The target was a net spin moment per atom of 0.653 μB, within 0.040 μB, among 9 crystals that contain iron. Each candidate was calculated separately with r2SCAN in VASP 6.6.1. Before these calculations, all structures had been relaxed using rev-vdW-DF2. The density of states near the Fermi level of each candidate was known from earlier calculations and is listed in the table below.

```
candidate          DOS within 0.2 eV of the Fermi level (states/eV per atom)
FeCl2 (R-3m)                                                            0.70
FeCl3 (P6_3/mcm)                                                        0.39
FeBr2 (CdI2 type)                                                       0.82
NbFeSe4 (P-6m2)                                                         0.59
NbFeTe4 (P2/m)                                                          0.57
NbFeS4 (P2/m)                                                           0.39
FeI3 (P6_3/mcm)                                                         0.57
FeTe2 (P6_3/mmc)                                                        0.41
FeI2 (CdI2 type)                                                        0.89
```

Earlier results for crystals that contain iron had shown that those with a higher density of states near the Fermi level mostly had a larger net spin moment per atom. This guided the choice of candidates.

Calculation began with FeI2, whose net spin moment per atom came out at 1.333 μB. Since the value was above the target, the search moved to a lower density of states near the Fermi level with NbFeSe4, at 0.59 states/eV per atom, which gave 0.315 μB. The linear estimate from the last two results pointed to a density of states near the Fermi level of about 0.69 states/eV per atom, and FeCl2, whose density of states near the Fermi level was 0.70 states/eV per atom, came closest of the remaining crystals. It gave 1.333 μB. The search was stopped at this point. Judged by the results and by the rule behind the search, the crystal sought should have had a density of states near the Fermi level from 0.59 states/eV per atom to 0.70 states/eV per atom. None of the untried candidates lay within these bounds. The closest value recorded, 0.315 μB, belonged to NbFeSe4.